At which biaxial strain in the (001) plane does WMo3Te5Se3 (Pm) attain a strain normal to the plane of -2.4 %, within a tolerance of 0.3 %? Calculations with r2SCAN+D3(BJ) in VASP 6.6.1 are used to answer this. The set of admissible settings is restricted to -3, -1.5, +1.5 and +3 %.

At +1.5 %, the starting point, the calculation returns -1.7 %.

With the value too high, the relation that a crystal that is stretched in a plane usually gets thinner across it determines the side on which to continue. The run at +3 % returns -3.4 %. The target of -2.4 % lies between the results for +1.5 % and +3 %, which are neighbouring settings, but neither result is within the tolerance. The closer of the two is +1.5 %, with -1.7 %. Linear interpolation between the two results places the target at about +2.1 %.